# Locating the pressure at which BN (zinc blende) attains a given change in volume per atom

The pressure at which the change in volume per atom of BN (zinc blende) attains -4.06 %, within 0.10 %, was located by means of PET-MAD-S 1.6 calculations in UPET 0.3.1. Runs are available at 4, 8, 12 and 16 GPa and at no other settings.

The search started at 4 GPa, where the value obtained was -1.08 %. An extreme setting was used for the first run, and its value exceeded the target. The remaining candidates therefore all lay to one side of it. Moving to 12 GPa gave -3.10 %. A linear estimate based on the last two runs places the target near 15.8 GPa. We therefore calculated at 16 GPa, the closest available setting, and obtained -4.06 %. The result is within the tolerance, and no further runs were needed. In total the search took three runs.